**Locating the biaxial strain in the (001) plane that yields the required density in NbWAsP3 (Cm)**

At which biaxial strain in the (001) plane does the density of NbWAsP3 (Cm) come to 7.731 g/cm³, within 0.020 g/cm³? Calculations with PBEsol, run in VASP 6.6.1, are used to find out. The settings open to calculation are limited to -1.2, 0, +1.2 and +2.4 %.

Starting at -1.2 %, the result is 8.046 g/cm³. At this stage the result is too high. It is known that stretching a crystal usually lowers its density, so the search moved to 0 %, which gave 7.929 g/cm³. A linear estimate from the last two runs puts the target at roughly +2.0 %. The closest setting available is +2.4 %, and it gives 7.722 g/cm³. That is close enough to the target of 7.731 g/cm³, and the search stops after three runs.